# Matching a wanted bulk modulus among crystals of three elements

The task is to find, among 14 crystals of three elements, a crystal whose bulk modulus is 184.06 GPa to within 6.00 GPa. Each candidate is calculated in turn with PBE, using CP2K. The table below lists the volume per atom of every candidate, taken from earlier calculations.

```
candidate,structure,volume per atom (Å³)
TiNiSn,half-Heusler,17.80
NbMoN2,P-6m2,10.56
Cd2AsCl,P3m1,31.54
Al2CoCu,P4/mmm,12.49
Ga2InSb3,I-4m2,32.45
GeSn2Pb,Pmm2,35.22
Si2Ge3Sn,I-4m2,24.50
CdPtPb,P4/nmm,24.56
ScIrSi3,I4mm,16.38
TiSiC2,P-4m2,11.88
NiPtSi,I-4m2,14.26
Ge3Sn3Pb4,Imm2,35.29
ZrSiO4,F-43m,23.81
Ge3Sn2Pb3,P3m1,34.53
```

Among crystals of three elements, earlier results show that the bulk modulus is mostly lower when the volume per atom is larger, which gives us a sensible order in which to test the candidates.

We start with GeSn2Pb, whose bulk modulus comes out as 34.38 GPa.

Too low. A crystal with a smaller volume per atom should bring us closer, so we try TiNiSn with 17.80 Å³, which gives 121.34 GPa.

Since we are below the target, the next candidate should have a smaller volume per atom. We choose NbMoN2, whose volume per atom is 10.56 Å³, and get 331.85 GPa.

From the last two results, a linear estimate gives a volume per atom of roughly 15.64 Å³. Among the candidates left, ScIrSi3 is nearest with 16.38 Å³. The result is 130.23 GPa.

A straight line through the last two results puts the target at a volume per atom of about 14.83 Å³. Nearest remaining: NiPtSi (14.26 Å³), which gives 186.98 GPa.

With this result the search is over, because this crystal is the one being sought.